Al (fcc): which biaxial strain in the plane normal to [001] gives a pressure of −2.1 GPa, to within 0.1 GPa? Calculations with PBEsol in the unnamed plane-wave code should answer this. Calculations are limited to the settings -1.18, +2.32, +2.8 and +3.64 %.

Began at −1.18 % and got 0.9 GPa.

The result is too high, and stretching a crystal lowers the pressure in it. Moved to +2.8 % accordingly, which gives −1.9 GPa.

Still short of the target after the last step, so further in the same direction, to +3.64 %. Result: −2.1 GPa.

This is close enough to −2.1 GPa, so the search ends here, after three runs.